The question addressed here is which of 12 crystals of space group P3m1 reaches a maximum zone-centre phonon frequency without LO shift of 270 cm⁻¹, allowing a deviation of 20 cm⁻¹. Candidates were calculated singly with optB88-vdW in CP2K.

The following table lists the mean nearest-neighbour distance of each candidate, taken from earlier calculations.

```
candidate   mean nearest-neighbour distance (Å)
HgSiBiN                                   2.144
CdHgAsCl                                  2.678
ZrSeS                                     2.625
NbWSeS3                                   2.478
Zn3HgSeS3                                 2.410
YAlInN3                                   2.260
BaZrS3                                    2.697
AlAsN2                                    1.938
GaIn2Sb2As                                2.713
BaTiS3                                    2.604
GeSeS                                     2.522
In2PN                                     2.307
```

The selection is guided by earlier results for crystals of space group P3m1: in these, a larger mean nearest-neighbour distance mostly goes with a lower maximum zone-centre phonon frequency without LO shift. A first calculation on In2PN yields 462 cm⁻¹. To lower the result, a candidate with a larger mean nearest-neighbour distance is needed. GeSeS, at 2.522 Å, gives 329 cm⁻¹. Linear estimate from the last two results: a mean nearest-neighbour distance of about 2.617 Å. The closest remaining candidate is ZrSeS, at 2.625 Å. It gives 307 cm⁻¹. The next candidate is CdHgAsCl, selected for its larger mean nearest-neighbour distance of 2.678 Å, since the previous value was too high. Its result is 188 cm⁻¹. The search ends here without a match. Going by the results so far and the rule that guided the search, the wanted crystal should have a mean nearest-neighbour distance between 2.625 Å and 2.678 Å, but none of the untried candidates falls in that range. The closest result was that of ZrSeS, at 307 cm⁻¹.